Target band gap: 3.7 eV, within 0.1 eV. Candidates: 9 crystals of space group P6_3/mmc. Calculated one by one, revPBE+D3(BJ), CP2K.

Each candidate already has a calculated mean nearest-neighbour distance. The values are below.

| candidate | mean nearest-neighbour distance (Å) |
|---|---|
| AlInS3 | 2.3962 |
| AlInO3 | 1.9398 |
| InTe | 2.8202 |
| InSe | 2.6606 |
| C | 1.5330 |
| GaS | 2.3351 |
| GaSe | 2.4564 |
| AlN | 1.8844 |
| AlInSe3 | 2.5351 |

Among crystals of space group P6_3/mmc, earlier results link a larger mean nearest-neighbour distance to a smaller band gap in most cases. The choice follows this.

Began with AlInS3, which gives 1.3 eV. This is below the target, so a crystal with a smaller mean nearest-neighbour distance is next: C, with 1.5330 Å. It gives 3.9 eV. The value is too high. With a larger mean nearest-neighbour distance of 1.8844 Å, AlN is next and gives 3.7 eV. The crystal we looked for is found. The search ends.